For Si (diamond), the Young's modulus is to be brought to 732 GPa, within 30 GPa, by choice of share of Si replaced by C. Each run is a calculation with MEAM in LAMMPS 22 Jul 2025. Only the following settings are available for calculation: 0, 12.5, 50 and 100 %.

First run: 50 %, result 331 GPa. Too low. To find the direction, a second run follows at 0 %, with the result 160 GPa. Moving away from the target. Reversing to 100 % yields 718 GPa. This meets the target 732 GPa within the tolerance. The search ends, having taken three runs.